Using PBE in VASP, we will calculate the mean nearest-neighbour distance of 12 crystals of space group Pmn2_1 that contain tellurium one by one until we find one at 2.520 Å, allowing a deviation of 0.030 Å. To guide the choice, the table below gives the known mean atomic mass for every candidate.

| candidate | mean atomic mass (u) |
|---|---|
| CrTeC | 63.87 |
| Ta2Nb2TeC2S | 91.42 |
| MoTeSe | 100.84 |
| MgZnTe2 | 86.22 |
| ZnCdTe2 | 108.25 |
| In2TeSe | 109.05 |
| MnCdTe2 | 105.64 |
| Ga2TeS | 74.78 |
| Zn6TeCN2 | 55.99 |
| CuAgAs2Te2 | 96.08 |
| In2TeS | 97.32 |
| Ru2TeC | 85.44 |

What do earlier results for crystals of space group Pmn2_1 that contain tellurium tell us? Mostly, a higher mean atomic mass goes together with a larger mean nearest-neighbour distance, and we will let this guide the choice.

To start, we calculate In2TeSe and obtain 2.749 Å. The value lies above the target. A crystal with a lower mean atomic mass is therefore next: CuAgAs2Te2, whose mean atomic mass is 96.08 u. It gives 2.531 Å. That value is close enough to the target of 2.520 Å, and this crystal is the one the search was after. It took two runs.